The volume per atom of Ba3AsPO8 (R3m) should come to 16.02 Å³, within 0.02 Å³. Calculations in VASP with PBE show at which strain along [0001] under uniaxial stress this happens. Runs are possible only at 0, +1.5, +3 and +4.5 %.

The first try uses +1.5 % and yields 15.89 Å³.

The value so far is too low. Since stretching a crystal usually gives it more volume, the next run uses +3 %. It gives 16.02 Å³.

The result is close enough to the target of 16.02 Å³. The search stops here.